# Which pressure gives LaVO4 (I4_1/amd) the lattice parameter a we want?

At which pressure does the lattice parameter a of LaVO4 (I4_1/amd) reach 7.52 Å, within 0.01 Å? We answer this with TPSS calculations in VASP. In this exercise, calculations are limited to 0, 1.5, 3 and 4.5 GPa.

Our first run is at 4.5 GPa. The result is 7.40 Å.

At this point the result is too low, and pressure usually shortens the lattice parameters. The search therefore continues with 3 GPa, which yields 7.44 Å.

A straight line through the last two runs reaches the target at about 0.0 GPa. The nearest available setting is 0 GPa, which gives 7.52 Å.

The result is within the tolerance, and the search is finished after three runs.